Calculations with r2SCAN+D3(BJ) in GPAW were used to find the pressure at which MgSnO2 (P4mm) attains a minimum direct gap of 2.188 eV, within 0.020 eV. The crystal structures had previously been relaxed with PBE+D3(BJ). No settings other than 0, 2, 4 and 6 GPa can be used in the calculations.

The search was begun at 4 GPa, where 2.091 eV was obtained. As the value was too low and the direction of change was not yet known, a second run was made at 6 GPa. It gave 1.982 eV. A linear estimate from the last two runs places the target near 2.2 GPa. The run was made at 2 GPa, the closest setting available, and gave 2.201 eV. The target of 2.188 eV was thus met within the tolerance, and no further runs were made.

The table below gives every run in the sequence in which it was carried out.

| pressure (GPa) | minimum direct gap (eV) |
|---|---|
| 4 | 2.091 |
| 6 | 1.982 |
| 2 | 2.201 |